### Search among crystals that contain tin for a target minimum direct gap

Among 12 crystals that contain tin, one with a minimum direct gap of 0.79 eV, within 0.05 eV, was sought. Each candidate was calculated in turn with PBE+D3(BJ) in VASP.

Before the search, the volume per atom of each candidate was already known from earlier calculations:

| candidate | volume per atom (Å³) |
|---|---|
| Sn3SeS5 (R3) | 23.06 |
| Sn5SeS9 (P3m1) | 22.82 |
| Zr2Sn2SeS7 (P3m1) | 22.68 |
| SnBr4 (I4/mmm) | 31.82 |
| SnSb2O6 (R3) | 14.98 |
| SiSn4Se10 (P-3m1) | 24.63 |
| MgZn2Sn3O6 (Pm) | 15.65 |
| Zr2HfSnS8 (Cm) | 22.07 |
| TiSn3Se6S2 (P3m1) | 23.78 |
| SnO2 (CdI2 type) | 13.68 |
| Ca2CdSnF8 (P4mm) | 15.07 |
| CdSnS2 (R3m) | 26.87 |

In earlier results for crystals that contain tin, those with a larger volume per atom mostly had a smaller minimum direct gap, and this trend guided the search.

The search started from SnBr4, which gave 0.63 eV. Being too low, this pointed to a crystal with a smaller volume per atom. The choice was CdSnS2, with 26.87 Å³, and it gave 0.69 eV. To raise the value, a smaller volume per atom was needed. SiSn4Se10, with a volume per atom of 24.63 Å³, came next and gave 0.69 eV. The result was below the target, and the next candidate was chosen with a smaller volume per atom. This was TiSn3Se6S2 (23.78 Å³), which gave 0.39 eV. TiSn3Se6S2 did not follow the rule of thumb, and its result lay further from the target. The volume per atom was thus not all that counted, and the search went on. Being too low, this pointed to a crystal with a smaller volume per atom. The choice was Zr2HfSnS8, with 22.07 Å³, and it gave 0.81 eV. With this, the crystal matching 0.79 eV had been found, after five runs.